The question was at which biaxial strain in the (001) plane the mean nearest-neighbour distance of Cd4Hg4SeS7 (Pm) comes to 2.5414 Å, within 0.0007 Å. We answered it with PBEsol calculations in Quantum ESPRESSO 7.5. Runs can be performed at -0.5, 0, +0.5 and +1 %, and at no other setting.

At 0 %, the first calculation gave 2.5398 Å. So far the result is too low. It is known that stretching a crystal usually moves its atoms apart. The search therefore moves to +0.5 %. There the value is 2.5434 Å. No available setting meets the tolerance. The results for 0 % and +0.5 %, two adjacent settings, lie on either side of 2.5414 Å. The better of these is 0 %, giving 2.5398 Å. Interpolating linearly between them, the target would be reached at about +0.22 %.